This section determines the share of Te replaced by Se at which the lattice parameter a of FeTe2 (Pnnm) reaches 5.1340 Å, within 0.0200 Å. The question is answered by calculations with r2SCAN in VASP. Only the settings 0, 25, 50, 75 and 100 % are accessible to calculation.

An initial calculation at 100 % yields 4.7822 Å. The search began at the edge of the range of settings, where the computed value proved too low. All remaining candidates lie on a single side, and among them 75 % is examined next, with a result of 4.9094 Å. According to a linear estimate from the last two runs, the target lies at about 31 %. The calculation is carried out at 25 %, the nearest available setting, and produces 5.1360 Å. This value lies within the tolerance, and the search concludes.